### Finding the pressure that gives AuSbS2 (C2/m) a chosen lattice parameter b

Using PET-MAD-S 1.6 in UPET, we look for the pressure that brings the lattice parameter b of AuSbS2 (C2/m) to 3.8650 Å, within 0.0006 Å. The set of allowed settings is limited to 0, 0.5, 1 and 1.5 GPa.

The first run, at 0 GPa, gives 3.8715 Å.
To correct a value that is too high, we use the fact that pressure usually shortens the lattice parameters. This leads to 1 GPa, and the run gives 3.8665 Å.
Following a straight line through the last two points, the target should lie near 1.30 GPa. So the next run is at 1.5 GPa, the closest setting, and gives 3.8634 Å.
Neither 1 GPa nor 1.5 GPa gives a result within the tolerance, although 3.8650 Å lies between their results and no setting exists between them. Of the two, 1 GPa is closer, with 3.8665 Å. If we draw a straight line between the two results, it meets the target at about 1.24 GPa.